### Which share of P replaced by Sb brings BP (zinc blende) to the wanted mean nearest-neighbour distance

To find the share of P replaced by Sb at which the mean nearest-neighbour distance of BP (zinc blende) comes to 2.2591 Å (within 0.0200 Å), I did a series of PET-OMat-S+D3(BJ) calculations with UPET. For the setting itself, the options are limited to 0, 25, 50, 75 and 100 %.

At 75 %, the first result was 2.1008 Å. It came out too low. To find out which way to go, I ran 100 % as well and got 2.2614 Å. With that, the target of 2.2591 Å is met within the tolerance, and the search is done. For exactly 2.2591 Å, interpolating between the runs suggests roughly 99.6 %.